r2SCAN calculations in the unnamed code locate the biaxial strain in the (001) plane that gives MgO2 (Pa-3) a volume per atom of 9.4 Å³, within 0.1 Å³. The available runs cover -4.5, -3, -1.5 and 0 % and no settings in between.

A first calculation at -1.5 % returns 9.2 Å³.

The current result is too low, and stretching a crystal usually gives it more volume. The search therefore tries 0 % next and obtains 9.4 Å³. This is close enough to 9.4 Å³ to meet the tolerance, so no further runs follow.